This search determines the biaxial strain in the (11-20) plane that gives AlN (wurtzite) a band gap of 4.12 eV within 0.02 eV. Each run is a PBE calculation in Elk. All structures had previously been relaxed with PBEsol. Results can be obtained for 0, +0.8, +1.6 and +2.4 %, and for no setting in between or beyond.

The search begins at +2.4 %, which gives 3.89 eV. Starting from an extreme setting gave a value that is too low. That leaves settings on one side only, and the next run, with +1.6 %, gives 4.04 eV. The last two runs define a straight line that meets the target at about +1.17 %. Running at the nearest available setting, +0.8 %, gives 4.12 eV. The value falls inside the tolerance, which ends the search.